# Locating the thickness of a film with (100) faces that yields a desired mean nearest-neighbour distance for GaSn (I-4m2)

The aim is a mean nearest-neighbour distance of 2.828 Å (tolerance 0.005 Å) for GaSn (I-4m2), to be reached by varying the thickness of a film with (100) faces. Calculations use PBE in GPAW. Only the settings 8.3, 11.1, 13.9 and 16.6 Å are admissible for the calculations.

Starting from 11.1 Å, the calculation gives 2.857 Å.

The value is too high. To learn which way to move, a second run at 8.3 Å is made, giving 2.829 Å. This lies within the tolerance, and the search ends after two runs.